The task is to find a crystal with a minimum direct gap of 2.38 eV, within 0.10 eV. There are 15 crystals of three elements to choose from. We calculate them one by one with PBEsol+D3(BJ) in GPAW. Before these calculations, all structures had been relaxed with PBE.

For each candidate we already know the mean atomic mass:

| candidate | mean atomic mass (u) |
|---|---|
| Ag2IBr (P4/nmm) | 105.6 |
| GaInN2 (I-42d) | 53.1 |
| MgSiP2 (Pna2_1) | 28.6 |
| SrMg2P2 (P-3m1) | 39.6 |
| SrMgH4 (Cmc2_1) | 19.3 |
| GaInN2 (Pmc2_1) | 53.1 |
| MgSiN2 (Pna2_1) | 20.1 |
| Al3SbAs2 (Cm) | 58.8 |
| Al2AsP (Cm) | 40.0 |
| SiGeO4 (Cmmm) | 27.5 |
| GaInP2 (P-4m2) | 61.6 |
| GaInO3 (R32) | 46.5 |
| GaInP2 (R3m) | 61.6 |
| BaSb2O6 (P-31m) | 53.0 |
| Ge3Sn3N8 (R3) | 49.0 |

The mean atomic mass helps us here. In earlier results for crystals of three elements, crystals with a higher mean atomic mass mostly had a smaller minimum direct gap. We start with GaInP2 (R3m). The result is 0.50 eV. This lies below the target. So we move to a lower mean atomic mass. MgSiP2 has 28.6 u and gives 1.94 eV. The value is below the target. Next comes MgSiN2, whose mean atomic mass is lower at 20.1 u. The result is 4.32 eV. A linear estimate through the two most recent results gives a mean atomic mass of about 27.0 u. Of the candidates still available, SiGeO4 lies nearest at 27.5 u, and its result is 2.43 eV. This is the crystal we want. It took four runs to find it.